Choosing the share of Si replaced by Ge to tune the lattice parameter b of W2MoSi6 (C222)

Using SIESTA 5.4.2 and PBEsol, we sought the share of Si replaced by Ge at which the lattice parameter b of W2MoSi6 (C222) comes to 8.00 Å, with a tolerance of 0.02 Å. The calculations are limited to 0, 16.7, 50, 83.3 and 100 %.

The first run, at 83.3 %, gives 8.30 Å. That is too high, and one run does not show which way to go, so a second run follows at 100 %. It gives 8.35 Å.

Since the last step led away from the target, a run at 50 % on the opposite side follows, yielding 8.14 Å. A straight line through the last two runs reaches the target near 17 %. The nearest available setting, 16.7 %, gives 8.00 Å. The result is within tolerance, which ends the search after four runs.